Finding the pressure that gives Cs2O (R-3m) a chosen band gap

The task is to find the pressure that brings the band gap of Cs2O (R-3m) to 1.989 eV, within 0.050 eV. Each run is a TPSS calculation in Quantum ESPRESSO. Before these calculations, all structures had been relaxed with r2SCAN. Runs are available only at 0, 2, 4 and 6 GPa.

The starting point is 2 GPa. There the value is 1.703 eV. We are below the target. To learn the direction, a second run is needed. At 0 GPa it gives 1.211 eV. Fitting a straight line to the last two runs gives about 3.2 GPa. So the next run is at 4 GPa. It gives 1.985 eV. This falls within the tolerance. No further runs are needed.